Adjusting the pressure to set the density of NbO (Pm-3m)

We want to find the pressure at which NbO (Pm-3m) has a density of 7.55 g/cm³, give or take 0.01 g/cm³. The runs use PBEsol in VASP. The choice is limited to 0, 1.5, 3 and 6 GPa. Runs at other settings are not possible.

At 0 GPa, the first calculation gives 7.38 g/cm³. The result so far is too low, and pressure raises the density. On that basis the search continues with 1.5 GPa, which returns 7.43 g/cm³. A straight line through the last two runs reaches the target at about 5.1 GPa. The nearest available setting is 6 GPa, which gives 7.55 g/cm³. That is close enough to the target of 7.55 g/cm³, and the search stops after three runs.